# Minimum direct gap of K2BiSbF12 (Cmmm) as a function of strain along [100] under uniaxial stress

The aim is to find the strain along [100] under uniaxial stress at which the minimum direct gap of K2BiSbF12 (Cmmm) reaches 3.795 eV, within 0.008 eV. This is determined by calculations with r2SCAN in VASP 6.6.1. Prior to these calculations, all structures were relaxed with PBEsol. Runs can be carried out at -1.5, 0, +1.5 and +3 % only.

The first run, at 0 %, gives 3.735 eV. This is too low. Since a single run does not show in which direction to move, a second run is made at +3 %, giving 3.800 eV. The result matches the target within the tolerance, and the workflow stops after two runs. The setting at which the value would equal 3.795 eV exactly is, by interpolation, about +2.77 %.